The task: find one of 12 crystals of space group P2/m whose formation energy is -1.3627 eV/atom, within 0.1000 eV/atom. We calculate candidates one by one with PBEsol in SIESTA.

Each candidate comes with a known mean atomic mass, listed below.

| candidate | mean atomic mass (u) |
|---|---|
| Sn6Te5Se | 119 |
| Ti3NbO8 | 30 |
| Zr2GeSnO8 | 42 |
| PdPtTe4 | 135 |
| TaNb7N8 | 59 |
| In6Co2CuAu3 | 122 |
| CuAu3Si4 | 96 |
| Ca3Mg3N4 | 25 |
| HfSn3O8 | 55 |
| Zr6HfRuN8 | 59 |
| Ru3WO8 | 51 |
| Ta3Mo | 160 |

We draw on earlier results for crystals of space group P2/m. In these, a higher mean atomic mass mostly means a higher formation energy. That steers the choice.

HfSn3O8 goes first. It gives -2.1445 eV/atom. Too low. TaNb7N8 has a higher mean atomic mass, 59 u. Its result is -1.3917 eV/atom. This crystal fits the target of -1.3627 eV/atom. We end the search here.